# Adjusting biaxial strain in the (11-20) plane in SiO2 (P3_221) until the band gap matches the target

Question for this entry: at which biaxial strain in the (11-20) plane does the band gap of SiO2 (P3_221) come to 7.392 eV (within 0.008 eV)? I answer it with HSE03 runs in VASP. I used structures relaxed beforehand with PBEsol. For this, I am restricted to runs at -1.5, -0.75, 0, +0.75 and +1.5 %.

I started at 0 % and got 7.438 eV. Too high. With a single point I cannot tell the direction, so I tried −0.75 % as well and got 7.479 eV. A straight line through the last two runs reaches the target at about +0.84 %. The nearest setting available is +0.75 %, which gives 7.395 eV. This is within tolerance, so the search ends after three runs.